Finding a crystal with a wanted maximum zone-centre phonon frequency without LO shift among crystals of space group Imm2 that contain germanium

Goal of this workflow: among 8 crystals of space group Imm2 that contain germanium, find one whose maximum zone-centre phonon frequency without LO shift is within 4 cm⁻¹ of 530 cm⁻¹. The candidates are calculated one at a time in LAMMPS at the Tersoff level. To guide the choice, here is the known mean atomic mass of each candidate.

```
candidate  mean atomic mass (u)
SiGe                       50.4
Si9Ge                      32.5
Si3Ge                      39.2
SiGe5                      65.2
Si2Ge                      42.9
SiGe2                      57.8
Si7Ge3                     41.4
Si5Ge                      35.5
```

In earlier results for crystals of space group Imm2 that contain germanium, the maximum zone-centre phonon frequency without LO shift was mostly lower where the mean atomic mass was higher. We use that to pick the next candidate.

Our first calculation is for SiGe, with a result of 508 cm⁻¹.

Since we fell short, the next choice is Si2Ge, with a lower mean atomic mass of 42.9 u. Its result is 514 cm⁻¹.

The result is below the target. Next is Si3Ge, whose mean atomic mass is lower at 39.2 u, and it comes out at 523 cm⁻¹.

Drawing a straight line through the two latest results, we expect the target near a mean atomic mass of 36.3 u. The closest remaining candidate is Si5Ge (35.5 u), which gives 531 cm⁻¹.

This is the crystal we were looking for, and the search ends here.